The task is to find the pressure that brings the lattice parameter a of SnSb (P6/mmm) to 3.219 Å within 0.004 Å. To this end, calculations were performed with PBEsol in VASP 6.6.1. Runs are possible at 0, 1.5, 3 and 6 GPa and at no other settings.

The initial run was made at 3 GPa and produced 3.171 Å.

The value obtained so far is too low. Since pressure usually shortens the lattice parameters, the next run was made at 0 GPa, which gives 3.218 Å. This lies within the tolerance of the target, and the search is concluded after two runs.